### Finding a target density within crystals that contain sulfur

The question is which of 15 crystals that contain sulfur reaches a density of 4.50 g/cm³, within 0.20 g/cm³. I compute the candidates one by one with r2SCAN in VASP 6.6.1. For all candidates, the mean atomic mass is known in advance:

<table>
<tr><th>candidate</th><th>mean atomic mass (u)</th></tr>
<tr><td>CdS (P3m1)</td><td>72.2</td></tr>
<tr><td>Sc2GaInS6 (R3)</td><td>46.7</td></tr>
<tr><td>V3S4 (P6_3/m)</td><td>40.2</td></tr>
<tr><td>ZnCu2GeSe2S2 (Fmm2)</td><td>60.9</td></tr>
<tr><td>Hg3Te2S (P-3m1)</td><td>148.2</td></tr>
<tr><td>ZnCd2SeS2 (P3m1)</td><td>72.2</td></tr>
<tr><td>Zn2TeS (Cm)</td><td>72.6</td></tr>
<tr><td>Mg2ZnCd3S6 (P2/m)</td><td>53.6</td></tr>
<tr><td>MgBeHgS3 (P3m1)</td><td>55.0</td></tr>
<tr><td>TlNi2S2 (I4/mmm)</td><td>77.2</td></tr>
<tr><td>Cd4Te2SeS (Pm)</td><td>102.0</td></tr>
<tr><td>SrAs2S6 (P-31m)</td><td>47.8</td></tr>
<tr><td>AlAg2BS4 (I-4)</td><td>47.7</td></tr>
<tr><td>BeCd5Se3S3 (P3m1)</td><td>75.3</td></tr>
<tr><td>Pb3Se2S (P-3m1)</td><td>135.3</td></tr>
</table>

Earlier results for crystals that contain sulfur show that those with a higher mean atomic mass mostly have a higher density. I used this to choose among the candidates.

The first candidate is Pb3Se2S, with a density of 7.88 g/cm³. To bring the value down, I pick CdS, with a lower mean atomic mass (72.2 u), and get 4.71 g/cm³. The result is too high. I move to a lower mean atomic mass and try MgBeHgS3 (55.0 u), which gives 4.38 g/cm³. It matches the target of 4.50 g/cm³, so the search ends with this crystal.